# The share of P replaced by As required for a prescribed density in AlP (wurtzite)

The aim is to find the share of P replaced by As at which the density of AlP (wurtzite) equals 3.422 g/cm³ to within 0.060 g/cm³. I use PET-OMat-S calculations carried out with UPET 0.3.1. I could only run calculations at 0, 33.3, 66.7, 83.3 and 100 %, so the answer is restricted to these settings.

The initial run at 100 % gives a value of 3.592 g/cm³. My first result, obtained at one limit of the settings, exceeded the target. With only one direction left to explore, I ran 66.7 % next and obtained 3.208 g/cm³. Following a straight line through the last two runs, the target should lie near 85 %. The nearest available setting, 83.3 %, gives 3.405 g/cm³. This is close enough to 3.422 g/cm³ to meet the tolerance, and I stopped there.